This entry searches 14 crystals that contain cadmium for one whose Fermi velocity is 10.759 ×10⁵ m/s to within 0.300 ×10⁵ m/s. Candidates are calculated one after another with LDA, using VASP 6.6.1. Structural relaxation was done separately, with PBEsol, prior to the calculations reported here.

What is known beforehand is the mean atomic mass of each candidate, as given below.

| candidate | mean atomic mass (u) |
|---|---|
| Zn2CdSn (F-43m) | 90.5 |
| Mg2CdSn (F-43m) | 69.9 |
| ZnCdPt2 (P4/mmm) | 142.0 |
| Cd3Pd (Cu3Au type) | 110.9 |
| CdSnTeSe (R3m) | 109.4 |
| Cd2SeS (R-3m) | 84.0 |
| NaScCdHg (P4mm) | 95.2 |
| MnCdCoSi (P4mm) | 63.6 |
| CdAg2Sn (F-43m) | 111.7 |
| Cd2SeS (P4/mmm) | 84.0 |
| CdGeAsP (R3m) | 72.7 |
| CrCdTe2 (R3m) | 104.9 |
| Cd2AsI (P3m1) | 106.7 |
| MnCdSeS (R3m) | 69.6 |

Among crystals that contain cadmium, a higher mean atomic mass has generally gone together with a higher Fermi velocity in earlier results, which helps to decide which candidate to try. First to be calculated is Mg2CdSn, which comes out at 9.247 ×10⁵ m/s. The value is too low, which points to a higher mean atomic mass. The next choice, Cd2SeS (R-3m) at 84.0 u, yields 3.723 ×10⁵ m/s. The rule of thumb fails for Cd2SeS (R-3m), whose result lies further from the target than before. Evidently the mean atomic mass is not the only factor, and the search proceeds. As the result is too low, the search moves to a higher mean atomic mass and takes ZnCdPt2 (142.0 u), which comes out at 10.619 ×10⁵ m/s. This meets the target of 10.759 ×10⁵ m/s within the tolerance, so this crystal is the match, after three runs.